Here the biaxial strain in its plane is varied until the film height of Sb2SeSI2 (single layer) lies within 0.030 Å of 10.883 Å. Every run uses PET-MAD-S 1.6+D3(BJ) and the program UPET 0.3.1. The settings at which a run can be made are -3, -1.5, 0, +1.5 and +3 %, and none besides.

At 0 % the calculation gives 11.179 Å. Too high so far. To learn which way the value moves, we add a run at +3 %, which yields 10.869 Å. That result is close enough to the target of 10.883 Å, and the search ends after two runs. By interpolation between the runs made, the value would equal 10.883 Å at roughly +2.86 %.